Find the biaxial strain in the (100) plane at which AlBN2 (P-4m2) has a volume per atom of 8.08 Å³, within 0.03 Å³. The runs use PET-OMAD-S+D3(BJ) in UPET 0.3.1. The search is restricted to -2, -1, 0, +1 and +2 %, since no other settings can be run.

At 0 %, the first run gives 7.95 Å³.
With the value too low and given that stretching a crystal usually gives it more volume, the search moves to +1 %. Result: 8.08 Å³.
This lies within the tolerance, so the search ends after two runs.